Screening crystals that contain sulfur by elastic constant C12

The aim is to find, among 14 crystals that contain sulfur, one with an elastic constant C12 of 22.4 GPa, within 2.0 GPa. Candidates are calculated one by one with PET-MAD-S 1.6+D3(BJ) in UPET.

The table lists the volume per atom for each candidate, taken from earlier calculations.

```
candidate	volume per atom (Å³)
Al2SeS (R3m)	23.3
Al2AsPSe4S4 (P-4)	26.3
Hg7Se2S5 (I-4m2)	26.7
KGaTeS (R3m)	33.7
Sn3Se4S2 (R3)	25.0
Al4Te2SeS (P3m1)	27.0
ZrSn3S8 (P-3m1)	23.0
Zn2Cd3Se2S3 (R3m)	23.9
HfTiS4 (I-4)	26.2
Cu2HgSiS4 (I-42m)	18.9
MgScS2I (I-4m2)	26.4
GaInS2 (P6_3mc)	23.8
Sn2Se3S (P3m1)	25.2
KSbS2 (R-3m)	25.8
```

Earlier results for crystals that contain sulfur show that a larger volume per atom mostly goes with a lower elastic constant C12. This guides the choice.

1. The first candidate is Al2AsPSe4S4, with an elastic constant C12 of 1.4 GPa.
2. This is too low, so the next candidate has a smaller volume per atom: Al2SeS, at 23.3 Å³. It gives 30.2 GPa.
3. Drawing a straight line through the two latest points gives a volume per atom near 24.1 Å³, so Zn2Cd3Se2S3 (23.9 Å³) is next. It gives 44.5 GPa.
4. Against the rule of thumb, Zn2Cd3Se2S3 lands further from the target. The volume per atom alone does not decide the outcome, and the search continues. Since the result lies above the target, HfTiS4 comes next, with a larger volume per atom of 26.2 Å³. Its value is 5.0 GPa.
5. A straight line through the last two results puts the target at a volume per atom of about 25.2 Å³. Of the remaining candidates, Sn2Se3S comes nearest, at 25.2 Å³, and gives 40.9 GPa.
6. By a linear estimate from the last two results, the target lies near a volume per atom of 25.7 Å³. The closest candidate left is KSbS2 (25.8 Å³), which yields 22.5 GPa.

This crystal is the one sought, and the search ends.